Using PET-OMAD-S in UPET 0.3.1, we search for the biaxial strain in the (110) plane at which the density of ZnSnP2 (I-42d) equals 4.549 g/cm³, give or take 0.010 g/cm³. Calculations are available only at 0, +1, +2 and +3 %, so the answer has to be one of these settings.

The first run, at 0 %, gives 4.585 g/cm³.

The value so far is too high. Since stretching a crystal usually lowers its density, the next setting to try is +1 %, which gives 4.523 g/cm³.

The target of 4.549 g/cm³ lies between the results for 0 % and +1 %, which are neighbouring settings, but neither result is within the tolerance. The closer of the two is +1 %, at 4.523 g/cm³. A straight line between them would reach the target at about +0.6 %.